This memo tracks a search on Si2GeN4 (Pm). The strain along [010] under uniaxial stress is varied until the volume per atom is 11.301 Å³ within 0.005 Å³. All runs use PBE in VASP. Results can be obtained only for 0, +0.5, +1 and +1.5 %.

At 0 %, the first calculation gives 11.269 Å³. Current result: too low. From physics, stretching a crystal usually gives it more volume. So the search moves to +0.5 %. Result: 11.304 Å³. This is within the tolerance. The search ends after two runs. An exact 11.301 Å³ would fall near +0.457 %, interpolated between runs.